## Searching among crystals that contain silicon for a prescribed formation energy

The formation energy is to be calculated, candidate by candidate, for 10 crystals that contain silicon until one matches -3.1547 eV/atom within 0.0400 eV/atom. All runs use PBEsol in VASP 6.6.1. For each candidate, the volume per atom is known from earlier calculations and is listed below.

| candidate | structure | volume per atom (Å³) |
|---|---|---|
| WSi4C5 | R3m | 10.827 |
| Si3Ge | Pmc2_1 | 20.613 |
| Zr3SiO8 | Amm2 | 10.694 |
| ZrTi2PdSi4 | Pm | 15.239 |
| ZrHfSi2Se8 | C222 | 26.015 |
| In4SiPbP4 | Amm2 | 23.348 |
| PdPt7Si7Ge | Pm | 15.011 |
| HfNiRuSi2 | I-4m2 | 14.108 |
| SiBi7 | Pm-3m | 31.591 |
| ScCoSi | Pnma | 14.171 |

Among crystals that contain silicon, previous calculations indicate that those with a larger volume per atom tend to have a higher formation energy. The search uses this trend.

Starting with WSi4C5, we obtain a formation energy of -0.0360 eV/atom. Since the value lies above the target, we choose Zr3SiO8, a crystal with a smaller volume per atom (10.694 Å³). It returns -3.1667 eV/atom. The search concludes with this crystal, which matches the target.